**Crystals of space group Immm that contain nitrogen: locating a crystal with a prescribed Debye temperature**

From 10 crystals of space group Immm that contain nitrogen, a crystal with a Debye temperature of 912.74 K, within 10.00 K, was sought. Each candidate was calculated individually with PBEsol in VASP. For each candidate, the volume per atom was already available from earlier calculations and is listed here.

| candidate | volume per atom (Å³) |
|---|---|
| AlIn2N3 | 11.24 |
| Sc2AlN3 | 10.32 |
| Sc3Al2N5 | 10.09 |
| Sc4AlN5 | 10.67 |
| HfTi2N3 | 10.07 |
| YGa2N3 | 11.20 |
| Zr2Hf3N5 | 11.52 |
| Sc2InN3 | 11.67 |
| Sc3In2N5 | 11.76 |
| Ga2InN3 | 10.53 |

Candidates were selected using the trend found earlier for crystals of space group Immm that contain nitrogen: a larger volume per atom mostly came with a lower Debye temperature.

The search began with Sc3In2N5, which gave 647.65 K. The value was below the target. A crystal with a smaller volume per atom, Sc4AlN5 at 10.67 Å³, was calculated next and yielded 915.58 K. With this result, the crystal that was looked for had been found.